Adjusting share of Na replaced by Li to reach a target band gap for NaScNCl (R3m)

Search over share of Na replaced by Li for NaScNCl (R3m): the band gap should come to 3.51 eV within 0.01 eV. Calculations: PBEsol, SIESTA. Calculations can be done at 0, 33.3, 66.7 and 100 % only.

Run 1 at 0 % yields 3.41 eV. The first run used a setting at one end of the available range, and its value came out too low. Only settings on one side remain, so the next run uses 66.7 %. It gives 3.47 eV.

Still short of the target. Going further, to 100 %, gives 3.51 eV. That is near enough to 3.51 eV, so the search ends after three runs.